The task is to find, among 10 crystals that contain gallium, a crystal whose mean nearest-neighbour distance is 2.40 Å to within 0.02 Å. Candidates are computed one by one with PET-OMat-S in UPET 0.3.1.

The mean atomic mass is already known for every candidate and is listed below.

```
candidate    structure  mean atomic mass (u)
Ga2Ru3Sb2         C2/m                    98
Ga8As3P5            Pm                    59
YSc2Ga2InN6         Cm                    43
Ga3Ni9C         P4/mmm                    58
Al3GaBAs5          R3m                    54
LiGaCuAu         F-43m                    84
Y2ScAl2GaN6         C2                    36
AlGa2SbN2         P3m1                    53
GaP               Pa-3                    50
Al3GaAsP3           Cm                    40
```

Among crystals that contain gallium, a higher mean atomic mass has mostly gone together with a larger mean nearest-neighbour distance in earlier results, and we use this to choose. The first candidate is YSc2Ga2InN6, with a mean nearest-neighbour distance of 2.20 Å. Too low. The next candidate, Ga3Ni9C, has a higher mean atomic mass (58 u) and gives 2.25 Å. The result lies below the target. We therefore move to LiGaCuAu, with a higher mean atomic mass of 84 u, and obtain 2.66 Å. The result lies above the target. We therefore move to Ga8As3P5, with a lower mean atomic mass of 59 u, and obtain 2.40 Å. That matches 2.40 Å within the tolerance, so this crystal is the one sought, found after four runs.